We have 12 crystals that contain aluminium and want one with a band gap of 5.64 eV, within 0.10 eV. The band gap is calculated for one candidate at a time, with PBE using GPAW 26.7.0. These calculations start from structures that had been relaxed with PBEsol, not with the method used for the values themselves. The mean atomic mass is already known for every candidate and is listed in the table below.

| candidate | mean atomic mass (u) |
|---|---|
| Al3SbAs2 (I-4m2) | 58.8 |
| NbAl2Ru (I-4m2) | 62.0 |
| LaMnAl2 (P4/mmm) | 62.0 |
| AlIn4BN6 (P3m1) | 48.4 |
| AlNO4 (P3_221) | 17.5 |
| ZnAlRe2Mo2 (Cm) | 109.4 |
| Al2In2AsP3 (Pm) | 56.4 |
| Al2CO (P-6m2) | 20.5 |
| Y2AlN3 (R3) | 41.1 |
| Al4NiPt2Ir (Pmm2) | 93.6 |
| ScAl3Cd2O8 (R-3m) | 34.2 |
| TiAl2 (Cmmm) | 33.9 |

In earlier results for crystals that contain aluminium, the mean atomic mass and the band gap have mostly moved in opposite directions, so that a higher mean atomic mass usually means a smaller band gap. We follow this pattern when choosing the next candidate.

We begin with Al3SbAs2. Its band gap comes out as 1.20 eV. That is too low, so the next candidate should have a lower mean atomic mass: AlNO4, at 17.5 u. It gives 5.66 eV. With this result the search ends: this crystal is the one that was looked for.